### Finding the strain along [1-100] under uniaxial stress that gives SiC (R3m) a chosen maximum zone-centre phonon frequency without LO shift

Our aim is a maximum zone-centre phonon frequency without LO shift of 1207.17 cm⁻¹ for SiC (R3m), within 0.70 cm⁻¹, by choosing the strain along [1-100] under uniaxial stress. We find the right setting through MEAM calculations done with LAMMPS. Only the following settings can be computed: -3, -1.5, 0, +1.5 and +3 %.

A first run at 0 % gives a value of 1201.79 cm⁻¹. We are too low so far, but one point alone does not show the direction. A run at -3 % gives 1206.77 cm⁻¹. Since this falls within the tolerance, the search ends after two runs.